Calculations with PBEsol, performed in GPAW, are used to determine the shear strain between [010] and [001] at which the mean nearest-neighbour distance of VSe (Cmcm) equals 2.5371 Å to within 0.0009 Å. Within this study, a crystal can be evaluated at 0, +0.75, +1.5 and +2.25 % only.

Starting at 0 %, one obtains 2.5554 Å. The initial calculation was made at an extreme setting and produced a value above the target. This leaves only settings on one side, and the search proceeds to +1.5 %, for which the result is 2.5442 Å. A straight line through the last two results reaches the target at about +2.45 %. The nearest available setting, +2.25 %, gives 2.5368 Å. The target of 2.5371 Å is thereby met within the tolerance, and the search stops here.